Finding the shear strain between [100] and [010] that gives Zr3HfSi4 (Pm) a chosen mean nearest-neighbour distance

We want the shear strain between [100] and [010] at which Zr3HfSi4 (Pm) has a mean nearest-neighbour distance of 2.573 Å. A deviation of up to 0.001 Å is acceptable. The calculations use PBEsol in Quantum ESPRESSO 7.5. Runs are available only at 0, +1.2, +2.4 and +3.6 %.

The search starts at 0 %, which gives 2.582 Å.
The search starts at the edge of the range of settings. That first value is already too high. So every remaining candidate lies on one side. Next comes +1.2 %. The result is 2.573 Å.
That result is close enough to the target of 2.573 Å. The search stops here.